Our target is a volume per atom of 19.565 Å³ for InAg (C2/m), within 0.040 Å³. We vary the biaxial strain in the (001) plane and calculate each setting with PBEsol in CP2K 2026.2. We treat the settings as a discrete list: -3.6, -2.4, -1.2 and 0 %. A run at any value outside this list is not possible.

A first calculation at 0 % gives 20.469 Å³. The last value is too high, and stretching a crystal usually gives it more volume. So we step to -1.2 %, where the calculation returns 20.152 Å³. We fit a straight line to the last two runs and read off about -3.4 %. The run at -3.6 %, nearest to that, gives 19.576 Å³. This result meets the target within the tolerance, and the search ends.